Share of S replaced by Te as a control on the lattice parameter a of ZrTaS4 (P2/m)

Which share of S replaced by Te gives ZrTaS4 (P2/m) a lattice parameter a of 6.435 Å, within 0.030 Å? We answer this with PBE+D3(BJ) calculations in VASP. Runs are available at 0, 25, 50, 75 and 100 % and at no other setting, so the answer must be one of these.

A first calculation at 75 % gives 6.517 Å. That is too high, and one run does not show which way to go, so we try 100 %. It gives 6.561 Å. If we draw a straight line through the last two results, it hits the target near 28 %. At 25 %, the nearest setting, we obtain 6.107 Å. The runs at 25 % and 75 % lie on either side of the target. We therefore calculate at 50 % and find 6.436 Å. That value lies close enough to the target, 6.435 Å, and we stop after four runs. If we interpolate between the runs, exactly 6.435 Å lies at about 49.9 %.